This search runs through 11 crystals that contain silicon, one calculation at a time, until one has a formation energy of -0.5165 eV/atom, within 0.0400 eV/atom. All calculations use PBEsol in VASP. For each of the candidates, the volume per atom is known from previous calculations:

```
candidate    structure  volume per atom (Å³)
Ni4Pt3RuSi8         Pm                13.272
Si5CN8           F-43m                 7.746
Zr3Ru2MoSi3       Amm2                15.802
Ni4SiGe         Pmc2_1                11.048
Si2Ge         I4_1/amd                20.833
YFe2Si2         I4/mmm                14.483
SiSb          P6_3/mmc                26.194
SiSn5N8             Pm                15.160
VW3Si8            C2/m                13.178
ZnSiS3              Cc                20.327
Na2MoSiO6          R-3                 9.897
```

The choice of candidates is guided by what earlier results show for crystals that contain silicon: a larger volume per atom usually comes with a higher formation energy.

Starting with Na2MoSiO6, we find a formation energy of -2.2540 eV/atom. To bring the value up toward the target, we take SiSb, with a larger volume per atom of 26.194 Å³. Its result is 0.3015 eV/atom. Following a straight line through the latest pair of results gives a volume per atom of about 20.977 Å³. At 20.833 Å³, Si2Ge is the closest candidate left, and it gives 0.0141 eV/atom. A linear estimate from the two latest results suggests a volume per atom of roughly 10.935 Å³. Among those not yet tried, Ni4SiGe is nearest, with 11.048 Å³. Its result is -0.4965 eV/atom. With this, the target of -0.5165 eV/atom is met within the tolerance, and the search among the crystals is over.